# Share of Cu replaced by Ag needed for Cu3TeS3Cl (R3m) to reach a target mean nearest-neighbour distance

The task was to find the share of Cu replaced by Ag at which the mean nearest-neighbour distance of Cu3TeS3Cl (R3m) reached 2.3576 Å, within 0.0090 Å. This was determined with AM05 calculations in SIESTA 5.4.2. No runs could be made outside the settings 0, 33.3, 66.7 and 100 %.

A first calculation at 100 % returned 2.4888 Å.

The search started from an end setting, where the value was found to be too high. This left settings on one side only. 66.7 % followed and yielded 2.3581 Å. This satisfied the target value, 2.3576 Å, within the tolerance. The search was stopped after two runs.